## Pressure as a control on the band gap of Al3B5N8 (Pmm2)

At which pressure would the band gap of Al3B5N8 (Pmm2) come to 3.518 eV, within 0.001 eV? We answered this with rev-vdW-DF2 runs in Quantum ESPRESSO. The search was limited to the settings for which runs were possible, namely 0, 0.5, 1 and 2 GPa.

We started at 0 GPa, which gave 3.432 eV.

Because the first run, at an extreme setting, already gave a value that was too low, the search could only move in one direction. 1 GPa came next and gave 3.518 eV. This was within the tolerance, and the search ended after two runs.